Target: a density of 4.379 g/cm³, within 0.100 g/cm³, among 9 crystals of space group Fm-3m that contain fluorine. Candidates are calculated sequentially with PBE in the unnamed plane-wave code.

The table below gives the known mean atomic mass of every candidate.

| candidate | mean atomic mass (u) |
|---|---|
| Rb2NbTlF6 | 58.22 |
| HgF3 | 64.40 |
| Cs2AgBiF6 | 69.67 |
| ZrTlF6 | 51.20 |
| CaF7 | 21.63 |
| Cs2NaBiF6 | 61.18 |
| Rb2FeCuF6 | 40.43 |
| La3F | 108.93 |
| Na3SbF6 | 30.47 |

The choice of candidate is guided by earlier results for crystals of space group Fm-3m that contain fluorine: in these, the mean atomic mass and density mostly rise together, so a higher mean atomic mass points to a higher density. The search starts with La3F. Its density comes out at 6.442 g/cm³. As the value exceeds the target, a crystal with a lower mean atomic mass is chosen next. This is Cs2AgBiF6, at 69.67 u, and the result is 5.329 g/cm³. Linear estimate for the mean atomic mass at the target: about 36.16 u. Nearest remaining candidate: Rb2FeCuF6, at 40.43 u, giving 4.292 g/cm³. With this result inside the tolerance, the crystal sought has been found.